This entry records a search among 12 crystals of space group Cm for one with an effective hole mass of 1.526 mₑ, to within 0.050 mₑ. Candidates are calculated one after another using r2SCAN in VASP.

From previous calculations, the following values of the band gap are known for the candidates.

| candidate | band gap (eV) |
|---|---|
| AlGa5As2P4 | 1.729 |
| Nb2O5 | 2.958 |
| Zn3CdTeSe2S | 1.330 |
| Cd6SeS5 | 1.450 |
| Hf3Ti3N4O6 | 2.275 |
| Si2Sn2SO7 | 1.546 |
| MgZnCd3Te5 | 1.546 |
| Ga5In2As7 | 0.511 |
| Cd5Se2S3 | 1.254 |
| Y3Sc2GaN6 | 0.825 |
| AlIn7N8 | 0.473 |
| K2Na2H4Se3S | 3.141 |

In earlier work on crystals of space group Cm, crystals with a larger band gap have mostly shown a larger effective hole mass. The next candidate is chosen with this in mind. First, Y3Sc2GaN6 was calculated, giving 0.440 mₑ. The result falls short of the target. The next candidate is therefore Nb2O5, whose band gap is larger at 2.958 eV. Its result was 1.996 mₑ. A linear estimate from the last two results placed the target at a band gap of about 2.314 eV. The nearest candidate left was Hf3Ti3N4O6 (2.275 eV), which gave 1.509 mₑ. This identifies the crystal in question, and no further candidates were examined.